Target density among crystals of space group I4/mmm

Using PBE in the unnamed code, we look through 13 crystals of space group I4/mmm one by one for a density of 10.4 g/cm³, within 0.5 g/cm³.

The table below gives the mean atomic mass of each candidate, which is already known.

| candidate | mean atomic mass (u) |
|---|---|
| Ba2Au | 157.2 |
| BeBr3 | 62.2 |
| Re3Pb | 191.5 |
| O | 16.0 |
| SrTa2O2 | 96.3 |
| Ga8H | 62.1 |
| Sn4H | 95.2 |
| NaIr2 | 135.8 |
| ScRe3 | 150.9 |
| Co2Si | 48.7 |
| Ga2Cl | 58.3 |
| Ti2SnTe2 | 93.9 |
| HfNb2Si2O2 | 64.6 |

Earlier results for crystals of space group I4/mmm show that those with a higher mean atomic mass mostly have a higher density, which guides the choice.

1. For Ga8H, the first candidate, the calculated density is 5.9 g/cm³.
2. This is below the target, so we move to a crystal with a higher mean atomic mass, namely Sn4H (95.2 u), which gives 6.2 g/cm³.
3. Since the value is too low, a crystal with a higher mean atomic mass comes next. That is NaIr2, at 135.8 u, and it yields 10.4 g/cm³.

The result meets the target of 10.4 g/cm³, so this is the crystal we wanted.